The task is to find the biaxial strain in the (10-10) plane at which ZnCd2Hg3Te6 (P3m1) has a density of 6.374 g/cm³. A deviation of 0.010 g/cm³ is allowed. Each run uses PET-OMat-S in UPET 0.3.1. The calculations can be done only at 0, +1.2, +2.4 and +3.6 %.

A first run at 0 % gives 6.457 g/cm³. The result so far is too high. We know that stretching a crystal usually lowers its density. So the next run uses +2.4 %. It gives 6.288 g/cm³. Draw a straight line through the last two results. It meets the target near +1.2 %. The closest setting we can use is +1.2 %, which gives 6.370 g/cm³. This result matches 6.374 g/cm³ within the tolerance. So the search is complete.